Which of 12 crystals that contain zirconium has a band gap of 2.14 eV, to within 0.20 eV, is determined by calculating one candidate after another with PBEsol in GPAW. The structures used here were obtained from a previous relaxation with r2SCAN.

Known values of the mean atomic mass are collected for every candidate in the table below.

```json
[
  {"candidate": "ZrTi2", "structure": "P-6m2", "mean atomic mass (u)": 62},
  {"candidate": "ZrHfO4", "structure": "Pc", "mean atomic mass (u)": 56},
  {"candidate": "ZrHfTi2O8", "structure": "C222", "mean atomic mass (u)": 41},
  {"candidate": "ZrHfO4", "structure": "I4_1/a", "mean atomic mass (u)": 56},
  {"candidate": "ZrSnPb2O6", "structure": "Fm-3m", "mean atomic mass (u)": 72},
  {"candidate": "ZrHf2Al", "structure": "Pmm2", "mean atomic mass (u)": 119},
  {"candidate": "ZrSi3O8", "structure": "Fmm2", "mean atomic mass (u)": 25},
  {"candidate": "PbZrO3", "structure": "Amm2", "mean atomic mass (u)": 69},
  {"candidate": "ZrHfW2S8", "structure": "C2/m", "mean atomic mass (u)": 74},
  {"candidate": "ZrHfSn2O8", "structure": "Pmm2", "mean atomic mass (u)": 53},
  {"candidate": "ZrTiTa2Si2", "structure": "Amm2", "mean atomic mass (u)": 93},
  {"candidate": "ZrWO4", "structure": "Pc", "mean atomic mass (u)": 57}
]
```

Candidates were chosen with reference to earlier results for crystals that contain zirconium, which show that a higher mean atomic mass mostly goes with a smaller band gap. A first calculation is performed for ZrHf2Al and yields a band gap of 0.00 eV. A crystal with a lower mean atomic mass is required because the result lies below the target. ZrTiTa2Si2, with a mean atomic mass of 93 u, is calculated next and gives 0.00 eV. Since the value is too low, the search moves to a lower mean atomic mass. For ZrTi2, with 62 u, 0.00 eV is obtained. With the result below the target, ZrHfTi2O8 is selected next for its lower mean atomic mass of 41 u. This yields 2.25 eV. As this value lies within the tolerance of the target, the search among the crystals was concluded with this candidate.